Calculations with LDA in GPAW are used to find which of 11 films with (010) faces has an ionisation energy of 5.339 eV to within 0.090 eV, treating one candidate at a time.

Values of the mean nearest-neighbour distance from earlier calculations are available for all candidates and are collected below.

```
candidate        crystal structure    film  mean nearest-neighbour distance (Å)
Sc2GeTe3Se(010)               Imm2   5.7 Å                               2.6712
Si2GeN4(010)                P2_1/m   4.4 Å                               1.6951
In3As2P(010)                  Imm2   6.3 Å                               2.5565
Ga3AsP2(010)                  Imm2  11.7 Å                               2.3544
V2Mn2O7(010)                  C2/m   8.5 Å                               1.7568
Pt2TeSeS2(010)                  Cm   3.8 Å                               2.2592
AlIn2As2P(010)                  Cm   6.2 Å                               2.4372
Ge2SiN4(010)                P2_1/m   7.5 Å                               1.7377
BaSnS2(010)                 P2_1/c  17.8 Å                               2.6643
SiGeN2O(010)                    Cc   5.6 Å                               1.6728
BaZn2As2(010)                 Pnma   8.4 Å                               2.5719
```

In earlier results for films with (010) faces, the mean nearest-neighbour distances and ionisation energies mostly move in opposite directions: a larger mean nearest-neighbour distance goes with a lower ionisation energy. The search draws on this.

Beginning with Sc2GeTe3Se(010), the calculation yields an ionisation energy of 4.798 eV.

Since the value falls short of the target, the next candidate should have a smaller mean nearest-neighbour distance. The calculation for AlIn2As2P(010), whose mean nearest-neighbour distance is 2.4372 Å, gives 5.379 eV.

The result matches the target of 5.339 eV within the tolerance, so this crystal is the one sought, found after two runs.